**Matching a target bulk modulus within a set of crystals that contain nitrogen**

Among 9 crystals that contain nitrogen, the goal is a bulk modulus of 132.2 GPa, within 8.0 GPa. Candidates are calculated individually with PET-OMat-S using UPET. From earlier calculations, the volume per atom of each candidate is already known:

| candidate | volume per atom (Å³) |
|---|---|
| Ti2V2CN (I-4m2) | 12.239 |
| AlGa2In9N12 (P31m) | 14.906 |
| ScInC3N6 (Cm) | 12.038 |
| Al3Ga2As2N3 (Cm) | 14.978 |
| RuWN2 (Cc) | 10.607 |
| Ta2NbCN2 (Pm) | 11.835 |
| Al6GaBN8 (F-43m) | 10.201 |
| VWN2 (Pmm2) | 9.536 |
| Ti2CrN3 (Immm) | 9.320 |

Among crystals that contain nitrogen, the earlier results show a trend: a larger volume per atom mostly comes with a lower bulk modulus. This tells us where to look.

I started with Al6GaBN8, whose bulk modulus comes out as 198.3 GPa. This is too high. Going to a larger volume per atom leads to Ta2NbCN2, at 11.835 Å³, which gives 284.0 GPa. Against the trend, Ta2NbCN2 ends up further from the target. That means the volume per atom does not account for everything. Since the result is too high, I moved to a crystal with a larger volume per atom, namely AlGa2In9N12 (14.906 Å³), which gives 127.7 GPa. With this result the crystal counts as a match for 132.2 GPa, and no further candidates need to be checked.